We want to know at which biaxial strain in the (11-20) plane the volume per atom of Si3Ge2 (R-3m) comes to 23.22 Å³, allowing a deviation of 0.08 Å³. Calculations with PBE in VASP give the answer. The set of allowed settings is limited to 0, +1.5, +3 and +4.5 %.

The search begins with a run at +3 %, which gives 22.73 Å³. We know that stretching a crystal usually gives it more volume. With the current value too low, this points to +4.5 % as the next setting, which gives 23.25 Å³. That is close enough to 23.22 Å³, and no further runs are needed. An interpolation between the runs places the exact value of 23.22 Å³ near +4.41 %.